### Search for the biaxial strain in the (11-20) plane at which BP (wurtzite) reaches a target density

The density of BP (wurtzite) is to reach 2.898 g/cm³, within 0.009 g/cm³, by choice of the biaxial strain in the (11-20) plane. Runs use GFN1-xTB in tblite. The settings open to calculation are -3.6, -2.4, -1.2 and 0 %, and no others.

At -2.4 % the result is 3.011 g/cm³. The current value is too high. It is known that stretching a crystal usually lowers its density. The next setting is therefore -1.2 %, giving 2.954 g/cm³.

The last two runs, joined by a straight line, put the target at about 0.0 %. The run at 0 %, nearest available, gives 2.895 g/cm³. The result is within the tolerance, and the search stops.